Goal: among 17 crystals that contain gallium, one with a volume per atom of 11.290 Å³, within 0.800 Å³. The volume per atom is calculated per candidate with PET-OMAD-S in UPET.

The following table gives the known mean atomic mass for each candidate.

| candidate | structure | mean atomic mass (u) |
|---|---|---|
| AlGa2InSbAs3 | Cm | 78.5 |
| ScV2GaO8 | P-1 | 28.7 |
| Ga4In3As7 | R3m | 82.0 |
| AlGa2In3As6 | P31m | 80.0 |
| GaB2Sb3 | P3m1 | 76.1 |
| GaN | R3m | 41.9 |
| GaSb | P4_2/mnm | 95.7 |
| Al5Ga2 | C2/m | 39.2 |
| ScAlGa2N4 | P3m1 | 33.4 |
| Sc2Al2Ga2InN7 | Imm2 | 35.4 |
| Ga7As3P4 | Cm | 59.8 |
| LiHfGa | P-6m2 | 85.1 |
| GaInBiAs | Pmm2 | 117.1 |
| Ga2CuAgSe4 | I-42m | 78.3 |
| AlGa2Bi3 | P-3m1 | 132.2 |
| GaInSe3 | P6_3/mmc | 84.3 |
| Al3GaSb3P | Amm2 | 68.4 |

Among crystals that contain gallium, a higher mean atomic mass has mostly gone with a larger volume per atom in earlier results. The search uses this to choose candidates.

The search begins with AlGa2In3As6, which gives 25.489 Å³. The result exceeds the target. We pick a crystal with a lower mean atomic mass, ScV2GaO8 at 28.7 u, and obtain 10.126 Å³. A straight line through the last two results puts the target at a mean atomic mass of about 32.6 u. Of those left, ScAlGa2N4 comes nearest (33.4 u), and it gives 11.831 Å³. This is the crystal the search was looking for.